### Elastic constant C13 among crystals that contain zirconium

Which of 12 crystals that contain zirconium has an elastic constant C13 of 50.27 GPa, within 5.00 GPa? The elastic constant C13 is calculated with MACE-MPA-0 in MACE, one candidate at a time. Earlier calculations give the volume per atom for each candidate. The values are listed below.

```
candidate            volume per atom (Å³)
Zr5C2O3 (R-3m)                       12.7
ZrCoGe2 (P4/nmm)                     16.2
ZrO2 (P4_2/mnm)                      13.3
BaZrS3 (P6_3/mmc)                    26.6
Th2ZrO6 (P-3m1)                      13.7
Ba2SrZr3O9 (P4/mmm)                  15.2
Sr2ZrSnO6 (P4/mmm)                   14.3
ZrAlSiC (P4/mmm)                     15.8
ZrTaSi2 (R-3m)                       17.9
Zr4ZnPbC2 (P-6m2)                    17.8
Zr3Co3SiGe2 (P-6)                    15.4
YZr2Hf (P3m1)                        24.9
```

Among crystals that contain zirconium, those with a larger volume per atom mostly have a lower elastic constant C13. We use this trend to choose the next candidate. For the first candidate, BaZrS3, the elastic constant C13 is 18.70 GPa. The result is below the target, so we pick a crystal with a smaller volume per atom. This is YZr2Hf, with 24.9 Å³. It yields 51.62 GPa. The result matches the target within the tolerance. The search ends with this crystal after two runs.